We determine, through calculations with PET-OMat-S in UPET, the share of Sn replaced by Al at which the lattice parameter a of Cu3Sn (P6_3/mmc) equals 5.44 Å within 0.02 Å. Because the runs could be performed only at 0, 25, 50, 75 and 100 %, the search for the wanted value is restricted to these settings.

The first run, at 75 %, gives 5.29 Å. The value is too low. Because one run cannot indicate the direction, a second one at 50 % is needed, and it gives 5.39 Å.

Continuing in the same direction, a run at 25 % gives 5.47 Å, since the last step had not gone far enough. The search ended without a match. The target of 5.44 Å lies between the results for 25 % and 50 %, which are adjacent among the available settings, yet both miss it by more than the tolerance. The nearest result is 5.47 Å, for 25 %, and linear interpolation places the target at about 34 %.